Search over pressure for a target change in volume per atom of RbGaCuAs2 (P-4m2)

For RbGaCuAs2 (P-4m2), the question was at which pressure its change in volume per atom would equal −5.21 %, within 0.50 %. It was answered with PET-MAD-S 1.6 calculations run in UPET. The settings open to the runs were limited to 2, 4, 6 and 8 GPa.

The first run, at 6 GPa, gave −12.18 %. The value was below the target. With only one run the direction was unknown, so a second run followed at 8 GPa, giving −14.79 %. A straight line through the last two runs reached the target at about 0.7 GPa. The nearest available setting was 2 GPa, which gave −5.14 %. The result matched the target of −5.21 % within the tolerance, and no further runs were made.